## The strain along [001] under uniaxial stress at which YAlGa2N4 (I-4) attains a given effective hole mass

For YAlGa2N4 (I-4), the aim is an effective hole mass of 1.70 mₑ, within 0.01 mₑ, by adjusting the strain along [001] under uniaxial stress. Each run is calculated with PBEsol in VASP. Runs could be performed at -1.6, -0.8, 0, +0.8 and +1.6 % and at no other settings.

The first run, at 0 %, gives 1.73 mₑ. The value is too high, but one run cannot show the direction. A second run at +0.8 % gives 1.76 mₑ. By a linear estimate from the last two runs, the target lies at about −0.80 %. The nearest setting, −0.8 %, yields 1.71 mₑ. With this value inside the tolerance, no further runs are needed.

In order of execution, the runs are as follows.

\begin{tabular}{lr}
\hline
strain (\%) & hole mass (mₑ) \\
\hline
0 & 1.73 \\
0.8 & 1.76 \\
-0.8 & 1.71 \\
\hline
\end{tabular}